Calculations with PBEsol in the unnamed code are used to find the strain along [110] under uniaxial stress at which Ti2N (rutile) has a Drude plasma energy of 3.916 eV. A deviation of up to 0.008 eV is accepted. The available settings are 0, +0.8, +1.6 and +2.4 %, and no others can be run.

The search starts at +1.6 %. The result is 3.805 eV. Too low so far. To learn the direction, a second run is made at +2.4 %, giving 3.764 eV. By a linear estimate from the last two runs, the target lies at about −0.57 %. The next run uses the nearest setting, 0 %, and gives 3.916 eV. This is within the tolerance, and the search ends after three runs.

All runs are collected here in the order they were carried out.

| strain (%) | Drude plasma energy (eV) |
|---|---|
| 1.6 | 3.805 |
| 2.4 | 3.764 |
| 0 | 3.916 |